### Which of the point defects in crystals that contain magnesium has the desired substitution energy

This section searches 13 point defects in crystals that contain magnesium for one with a substitution energy of 2.1 eV, to within 0.2 eV. Candidates are calculated one at a time with PBEsol in VASP.

Earlier calculations provide the distance to the site's neighbours of each candidate, and the table below summarises them.

```
candidate   crystal structure                      defect  mean distance to neighbours (Å)
MgTiAu2Ge2                R3m   P-doped, cell of 24 atoms                             2.89
MgZnGeSnO6                 R3  Cd-doped, cell of 40 atoms                             2.26
MgZnSi2O6                  R3  Ag-doped, cell of 40 atoms                             2.12
Mg3Sb2                  P-3m1  Ag-doped, cell of 30 atoms                             2.89
Mg2GaAgS4              Pmn2_1  Li-doped, cell of 32 atoms                             2.45
NaMg4Sc                 F-43m  Hf-doped, cell of 24 atoms                             3.46
MgAl4                     P-1  Zn-doped, cell of 35 atoms                             2.87
MgSnN2                    R3m   C-doped, cell of 28 atoms                             2.14
Mg2MoN2Cl               P-6m2   W-doped, cell of 24 atoms                             2.18
MgZn5O6                  P3m1   N-doped, cell of 36 atoms                             1.93
Mg2ZnO3                 P-3m1  Cu-doped, cell of 24 atoms                             2.13
Mg2WB6                 P6/mmm  Cd-doped, cell of 36 atoms                             2.57
MgHgTeSe                  R3m  Cu-doped, cell of 28 atoms                             2.46
```

For point defects in crystals that contain magnesium, it is known from earlier results that the distance to the site's neighbours and the substitution energy mostly move in opposite directions: those with a larger distance to the site's neighbours tend to have a lower substitution energy. This served as a guide in choosing.

The first calculation is made for C-doped MgSnN2 and gives 3.9 eV.

As this is above the target, the next candidate is Cd-doped Mg2WB6, whose distance to the site's neighbours of 2.57 Å is larger. Its calculation yields 2.2 eV.

This crystal therefore meets the target of 2.1 eV, and no further candidates need to be examined.